The aim is to find, among 9 crystals that contain aluminium, one whose band gap is 1.15 eV within 0.10 eV. Candidates are done one at a time, with r2SCAN in GPAW 26.7.0. Before these calculations, all crystal structures had been relaxed with PBEsol.

For all candidates the mean atomic mass is known in advance.

| candidate | structure | mean atomic mass (u) |
|---|---|---|
| Al3BiO6 | Cm | 38.59 |
| YAlN2 | R-3m | 35.98 |
| Al3AsP2 | Cc | 36.30 |
| BaAlGeH | P3m1 | 59.49 |
| CdAl2O4 | spinel | 32.91 |
| Al3Cu | Cmmm | 36.12 |
| NbAlO4 | P-4m2 | 30.65 |
| AlGa7SbAs5P2 | Pm | 67.09 |
| AlRu2Mo | Heusler | 81.27 |

Among crystals that contain aluminium, those with a higher mean atomic mass mostly have a smaller band gap. Earlier results show this. The search uses it.

The first candidate is CdAl2O4. Its band gap comes out at 3.37 eV.

This is above the target. A candidate with a higher mean atomic mass is needed, and BaAlGeH (59.49 u) is chosen. It gives 0.97 eV.

This is below the target. A candidate with a lower mean atomic mass is needed, and Al3BiO6 (38.59 u) is chosen. It gives 0.54 eV.

Al3BiO6 moved the result the wrong way despite its mean atomic mass. The mean atomic mass does not decide everything. The search continues. Since the result was too low, the search moved to YAlN2, a crystal with a lower mean atomic mass of 35.98 u. Its value was 1.12 eV.

This crystal meets the target of 1.15 eV. The search stops here.